### Selecting from crystals with the spinel structure that contain selenium by maximum atomic spin moment

The task is to find, among 9 crystals with the spinel structure that contain selenium, one whose maximum atomic spin moment is 4.3 μB to within 0.1 μB. Each candidate is calculated in turn with PBE in VASP. For each candidate, the mean nearest-neighbour distance is known from previous calculations. We list these values first.

```
candidate,mean nearest-neighbour distance (Å)
V2ZnSe4,2.4911
Mn2ZnSe4,2.5095
Y2MnSe4,2.6523
MgCr2Se4,2.5583
Cr2CuSe4,2.4309
LiMn2Se4,2.4997
ZnCr2Se4,2.5022
Cr2CdSe4,2.5705
ZnFe2Se4,2.4293
```

For crystals with the spinel structure that contain selenium, earlier results give a useful rule: the mean nearest-neighbour distance and the maximum atomic spin moment mostly rise together, so a larger mean nearest-neighbour distance points to a larger maximum atomic spin moment. We let this guide the search. The search starts at Cr2CuSe4, and the maximum atomic spin moment we obtain is 2.8 μB. To bring the result up, we pick a crystal with a larger mean nearest-neighbour distance, namely MgCr2Se4 at 2.5583 Å. The calculation gives 3.0 μB. The result is below the target, so the next candidate should have a larger mean nearest-neighbour distance. We take Y2MnSe4, whose mean nearest-neighbour distance is 2.6523 Å, and get 4.3 μB. That is within the tolerance, so this crystal is the one we wanted.